# Screening of crystals that contain aluminium for a given formation energy

Task: find which of 12 crystals that contain aluminium has a formation energy of -2.792 eV/atom, within 0.030 eV/atom. The formation energy is calculated for one candidate at a time with PBEsol in Quantum ESPRESSO 7.5. Table of mean nearest-neighbour distances for all candidates, taken from earlier calculations:

| candidate | mean nearest-neighbour distance (Å) |
|---|---|
| TaAlCu (Cmmm) | 2.73 |
| AlNi (WC type) | 2.46 |
| CrAl2FeGe2 (P-4m2) | 2.50 |
| Al3GaO6 (R32) | 1.88 |
| MgAlHC (P4/mmm) | 2.14 |
| AlCuSe2 (I-42d) | 2.39 |
| Zr2ZnAl2Ni (C2/m) | 2.55 |
| Zr2Al3C4 (P6_3/mmc) | 2.10 |
| Al3AsN2 (Imm2) | 2.00 |
| Nb3Al (Fm-3m) | 2.81 |
| LiAlPI (P6_3mc) | 2.42 |
| AlInSe2 (C2/c) | 2.59 |

Guiding rule, from earlier results for crystals that contain aluminium: the mean nearest-neighbour distance and the formation energy mostly rise together, so a larger mean nearest-neighbour distance points to a higher formation energy.

The first candidate is Zr2ZnAl2Ni. Its formation energy comes out as -0.436 eV/atom.

Too high. Moving to a smaller mean nearest-neighbour distance, Al3GaO6 (1.88 Å) is calculated and yields -2.805 eV/atom.

The search ends here with this crystal. Total: two runs.